Films with (11-20) faces screened for a prescribed ionisation energy

The aim is to identify which of 16 films with (11-20) faces has an ionisation energy of 5.45 eV within 0.07 eV. Candidates are calculated one after another with WC in SIESTA. The crystal structures used here had been relaxed beforehand with PBE. Earlier calculations provide the band gap for each candidate. These values are collected below.

| candidate | crystal structure | film | band gap (eV) |
|---|---|---|---|
| Al2Ga3P5(11-20) | R3m | 5.8 Å | 0.5 |
| InCuSeS(11-20) | P3m1 | 8.0 Å | 0.3 |
| Ga2AsP(11-20) | R3m | 8.0 Å | 1.2 |
| CdZnS2(11-20) | R3m | 8.0 Å | 2.1 |
| SiC(11-20) | wurtzite | 6.2 Å, H-capped | 3.3 |
| AlInCdO4(11-20) | R3m | 6.7 Å | 1.2 |
| SrGa2H2(11-20) | P-3m1 | 4.4 Å | 0.3 |
| ZnAlInO4(11-20) | R3m | 6.6 Å | 1.7 |
| MgCd2Te2Se(11-20) | P3m1 | 4.5 Å | 2.5 |
| MgZnCdTe3(11-20) | P3m1 | 9.1 Å | 1.9 |
| AlInBAs3(11-20) | P3m1 | 7.9 Å | 0.9 |
| AgSnTeSe(11-20) | R3m | 8.4 Å | 0.2 |
| LiNbO3(11-20) | R3c | 7.8 Å | 2.9 |
| HgSnCO(11-20) | R3m | 7.2 Å | 0.7 |
| Si5Ge(11-20) | P3m1 | 7.8 Å, H-capped | 1.2 |
| SiGe3Sn2(11-20) | P3m1 | 8.5 Å, H-capped | 0.8 |

Among films with (11-20) faces, earlier results show that the ionisation energy is mostly higher where the band gap is larger. The candidates are chosen with this in mind. The first candidate is AlInCdO4(11-20), for which an ionisation energy of 6.08 eV is obtained. This result is above the target, so a crystal with a smaller band gap is taken next: Al2Ga3P5(11-20), whose band gap is 0.5 eV. It gives 5.42 eV. This is within the tolerance around the target of 5.45 eV, so this crystal is the one sought. The search is ended after two runs.